Among 13 crystals of space group P4/nmm, I look for one whose quasiparticle mass enhancement is 1.074 within 0.010. Each candidate gets its own PBEsol+DMFT calculation in w2dynamics 1.1.5 on the bands of Quantum ESPRESSO 7.5. The geometries come from a prior relaxation carried out with r2SCAN. The calculations assume a paramagnet at 600 K.

For each candidate, the maximum instantaneous d-shell moment from earlier calculations is:

```
candidate  max. instantaneous moment of a d shell (μB)
CaFePF                                            1.71
TiVC                                              1.91
ZrCoBC                                            1.41
NiSiGe                                            0.98
IrRu                                              1.59
NiPdGe                                            0.97
TiVAs                                             1.95
HfTiGe                                            1.64
AlCoGe                                            1.32
TiWSi4                                            1.64
ZrTiSi                                            1.66
NbPd                                              1.76
CoSiGe                                            1.30
```

Among crystals of space group P4/nmm, a larger maximum instantaneous d-shell moment has mostly gone with a larger quasiparticle mass enhancement in earlier results, and this guides my choice.

1. The first candidate is ZrTiSi, with a quasiparticle mass enhancement of 1.241.
2. Above the target. A crystal with a smaller maximum instantaneous d-shell moment comes next, AlCoGe with 1.32 μB, giving 1.220.
3. That is too high, so I take a crystal with a smaller maximum instantaneous d-shell moment next: NiSiGe, whose maximum instantaneous d-shell moment is 0.98 μB. It gives 1.078.

This meets the target: NiSiGe has 1.078, found in three runs.